Problem: which of 10 crystals that contain titanium has a formation energy of -0.34 eV/atom, within 0.07 eV/atom? We calculate the formation energy one candidate at a time, with PBE in VASP 6.6.1. For each candidate, the mean nearest-neighbour distance is known from earlier work. We list them here.

```
candidate          mean nearest-neighbour distance (Å)
Sr2TiRuS6 (I4/m)                                  2.52
HfTiS4 (I-4m2)                                    2.45
TiCO4 (I4_1/amd)                                  1.50
TiAl2Ru3 (P-3m1)                                  2.60
TiGaCu6 (P4/mmm)                                  2.60
TiCrC (P3m1)                                      2.02
TiRuSi (Pnma)                                     2.50
Sr2ZrTiO6 (Fm-3m)                                 2.16
Ti3Nb5C4 (P3m1)                                   2.29
Ti2VSi5Ge (I4mm)                                  2.63
```

Earlier results for crystals that contain titanium show a trend. Those with a larger mean nearest-neighbour distance mostly have a higher formation energy. We use this to guide the choice. First we take TiAl2Ru3. Its formation energy is -0.73 eV/atom. This is too low. So we choose a crystal with a larger mean nearest-neighbour distance: Ti2VSi5Ge, with 2.63 Å. It gives -0.33 eV/atom. This lies within the tolerance. The search therefore stops at this crystal.